Task: find which of 11 films that contain niobium has a density of states near the Fermi level of 0.37 states/eV per atom, within 0.03 states/eV per atom. The density of states near the Fermi level is calculated for one candidate at a time, with r2SCAN in the unnamed plane-wave code.

The candidates and their mean nearest-neighbour distance, as found in earlier calculations, are as follows.

<table>
<tr><th>candidate</th><th>crystal structure</th><th>film</th><th>mean nearest-neighbour distance (Å)</th></tr>
<tr><td>Ta2NbC3(10-10)</td><td>P-3m1</td><td>5.5 Å</td><td>2.0360</td></tr>
<tr><td>Nb2W(001)</td><td>I4/mmm</td><td>9.7 Å</td><td>2.7447</td></tr>
<tr><td>Nb2N3(10-10)</td><td>P-3m1</td><td>10.4 Å</td><td>1.8142</td></tr>
<tr><td>Nb2VSn(010)</td><td>Ama2</td><td>11.0 Å</td><td>2.5836</td></tr>
<tr><td>TiNbO4(010)</td><td>Cmmm</td><td>3.4 Å</td><td>1.9423</td></tr>
<tr><td>NbN(11-20)</td><td>WC type</td><td>7.4 Å</td><td>2.1437</td></tr>
<tr><td>NbVC2(11-20)</td><td>P-6m2</td><td>7.3 Å</td><td>2.0312</td></tr>
<tr><td>TaNbAl6(010)</td><td>C2/m</td><td>7.7 Å</td><td>2.6873</td></tr>
<tr><td>TiNbC2(110)</td><td>P4/mmm</td><td>6.6 Å</td><td>2.1446</td></tr>
<tr><td>ScNbB2(100)</td><td>Pmn2_1</td><td>9.5 Å</td><td>2.0694</td></tr>
<tr><td>MgNbPt2(110)</td><td>P4/mmm</td><td>8.1 Å</td><td>2.7599</td></tr>
</table>

The choice follows a trend seen in earlier results. For films that contain niobium, those with a larger mean nearest-neighbour distance mostly have a higher density of states near the Fermi level.

Run 1 is Nb2N3(10-10). The density of states near the Fermi level comes out at 0.30 states/eV per atom. Too low. We choose NbVC2(11-20), with a larger mean nearest-neighbour distance of 2.0312 Å. It gives 0.39 states/eV per atom. The target was 0.37 states/eV per atom. This crystal meets it, so the search stops.